Searching crystals that contain arsenic for a target density

Which of 8 crystals that contain arsenic has a density of 5.43 g/cm³, within 0.20 g/cm³? The density is calculated for one candidate at a time with CHGNet 0.3.0 in the chgnet package.

The mean atomic mass of each candidate is listed below. These values are already known.

\begin{tabular}{lrr}
\hline
candidate & structure & mean atomic mass (u) \\
\hline
NiAs & NiAs type & 67 \\
CeAsS & P4/nmm & 82 \\
Ca2As2O7 & C2/m & 31 \\
ZnGeAsP & P-4 & 61 \\
Ga3SbAs2 & P3m1 & 80 \\
B5As2P2N & R3m & 28 \\
MnPbAsF & P4/nmm & 89 \\
Al4As3P & Pmm2 & 45 \\
\hline
\end{tabular}

In crystals that contain arsenic, mean atomic mass and density mostly rise together, according to earlier results. So a higher mean atomic mass points to a higher density. This guides the choice.

The search starts with MnPbAsF. The result is 7.89 g/cm³.

This is above the target. A candidate with a lower mean atomic mass is needed, and Al4As3P (45 u) is chosen. It gives 3.32 g/cm³.

By a straight line through the last two results, the target lies near a mean atomic mass of 65 u. NiAs comes closest among the rest (67 u) and gives 7.72 g/cm³.

A straight line through the last two results reaches the target at a mean atomic mass near 56 u. The closest candidate still left is ZnGeAsP (61 u), which gives 4.57 g/cm³.

The search ends without a match. The results so far and the rule behind the search put the wanted mean atomic mass between 61 u and 67 u. No untried candidate falls in that range. The closest result was for ZnGeAsP, at 4.57 g/cm³.